**Finding the pressure that gives Cs2Pb2Br3Cl3 (P4mm) a target mean nearest-neighbour distance**

A mean nearest-neighbour distance of 3.0776 Å, within 0.0040 Å, is targeted for Cs2Pb2Br3Cl3 (P4mm) by varying the pressure. All runs were made in UPET with PET-MAD-S 1.6. Runs can only be performed at the following settings: 0, 0.5, 1 and 2 GPa.

A first calculation was made at 2 GPa, giving 3.0358 Å.

The value so far is too low. Since pressure usually brings the atoms closer together, the next run uses 1 GPa, which gives 3.0701 Å.

The last step went the right way but not far enough, so 0.5 GPa is tried next. It gives 3.0892 Å.

The search ends without a match. The settings 0.5 GPa and 1 GPa are neighbours and bracket the target of 3.0776 Å, yet both results lie outside the tolerance. 1 GPa comes closest, giving 3.0701 Å, and linear interpolation places the target at about 0.80 GPa.